Search among crystals of space group P4mm that contain molybdenum for a target formation energy

PET-MAD-S 1.6 calculations in UPET are run one candidate at a time to find which of 9 crystals of space group P4mm that contain molybdenum has a formation energy of -0.2075 eV/atom, within 0.0100 eV/atom. Each candidate's volume per atom, known from earlier calculations, is given in the following table.

```
candidate    volume per atom (Å³)
Ta3WMo4N4                  12.274
Mo2Si3Ge                   13.705
PtRhMo2                    15.032
Nb2Mo2Si7Ge                14.069
TiMoGe2                    15.541
WMoSi3Ge                   13.727
Ta2Mo2Si7Ge                13.946
W2Mo2Si7Ge                 13.518
WMoSi2Ge2                  14.149
```

The choice is guided by earlier results for crystals of space group P4mm that contain molybdenum: those with a larger volume per atom mostly have a higher formation energy.

PtRhMo2 is the first candidate. Its formation energy is -0.1003 eV/atom. Too high. Next comes Nb2Mo2Si7Ge, whose volume per atom is smaller at 14.069 Å³, and it gives -0.4164 eV/atom. WMoSi2Ge2 follows, as its volume per atom of 14.149 Å³ is larger and the last result was too low. The result is -0.1590 eV/atom. After three runs, no crystal matching the target of -0.2075 eV/atom was found. The results and the search rule place the required volume per atom between 14.069 Å³ and 14.149 Å³. No remaining candidate lies in this interval. Closest so far: WMoSi2Ge2, with -0.1590 eV/atom.